Question: what pressure gives LuYZrTa (Pmm2) a density of 10.342 g/cm³, within 0.040 g/cm³? The runs below use PBEsol as implemented in VASP 6.6.1. Available settings: 0, 2, 4 and 8 GPa. Calculations at other settings are not possible.

Starting at 0 GPa, I get 9.457 g/cm³. The value so far is too low. Since pressure raises the density, I moved to 4 GPa, which gives 9.908 g/cm³. A straight line through the last two runs reaches the target at about 7.8 GPa. The nearest available setting is 8 GPa, which gives 10.317 g/cm³. This result lies within the tolerance of the target, and I stop after three runs.